**Search over pressure for a chosen volume per atom of Si2GeO6 (C222)**

This section searches for the pressure at which Si2GeO6 (C222) has a volume per atom of 14.264 Å³, within 0.060 Å³. The runs use rigid-ion Morse in LAMMPS. At present, the runs are limited to 0, 3, 6 and 12 GPa.

First, at 0 GPa: 14.889 Å³.

So far the result is too high, and pressure lowers the volume per atom. This points to 6 GPa as the next setting. It gives 14.252 Å³. Since this lies within the tolerance of the target, no further runs are needed.